The target was an elastic constant C11 of 490 GPa, within 8 GPa. The candidates were 9 crystals of four elements. I calculated one at a time, with LDA in GPAW. Below is what earlier calculations give for the mean nearest-neighbour distance of each candidate.

```
candidate,structure,mean nearest-neighbour distance (Å)
Sr2ZrPbO6,P4/mmm,2.214
LiZnPtSn,F-43m,2.700
CsRbMgSe2,P-4m2,2.960
ZnGaInSe4,I-4,2.440
Al2GaAs2P,I-4m2,2.402
Ba2ZrPbO6,P4/mmm,2.241
Ca2ZrPbO6,P4/mmm,2.198
CrAgTeSe,R3m,2.575
CaTaNO2,P4/mmm,2.131
```

For crystals of four elements, earlier results show a clear trend. A larger mean nearest-neighbour distance usually means a lower elastic constant C11. So I picked candidates with that in mind.

The first run was for Ca2ZrPbO6. It gave an elastic constant C11 of 256 GPa.

Too low. Next was CaTaNO2, with a smaller mean nearest-neighbour distance of 2.131 Å. The result was 491 GPa.

That matches 490 GPa within the tolerance. This is the one. It took two runs.